Search for the strain along [110] under uniaxial stress that brings the mean nearest-neighbour distance of ZrAg (P4/nmm) to 2.906 Å, within 0.001 Å. The values are calculated with r2SCAN in the unnamed plane-wave code. Only the following settings are available: 0, +1.2, +2.4 and +3.6 %.

At 0 %, the first run gives 2.908 Å. A value that is too high at an end setting leaves one direction open. The search takes that direction. +2.4 % gives 2.897 Å. Between 0 % and +2.4 % the value crosses the target. The run at +1.2 % gives 2.902 Å. The target of 2.906 Å sits between two neighbouring settings, 0 % and +1.2 %. Neither result is within the tolerance. The best available choice is 0 %, which gives 2.908 Å. A linear estimate places the target at about +0.4 %.